This search looks for the share of Hf replaced by Zr that gives HfO2 (Pbca) a lattice parameter b of 5.391 Å, within 0.004 Å. All runs use SevenNet-l3i5 in SevenNet 0.13.0. Calculations can be done for 0, 25, 50, 87.5 and 100 % and for no other settings.

Run 1, at 50 %: 5.361 Å. Below target. With one point the trend is unknown, so 100 % is tried next. Result: 5.402 Å. Drawing a straight line through the two latest runs points to about 87 %. So the next run is at 87.5 %, which gives 5.392 Å. This is close enough. The search is complete after three runs.

The runs described so far are collected in the table below, first to last.

| share replaced (%) | b (Å) |
|---|---|
| 50 | 5.361 |
| 100 | 5.402 |
| 87.5 | 5.392 |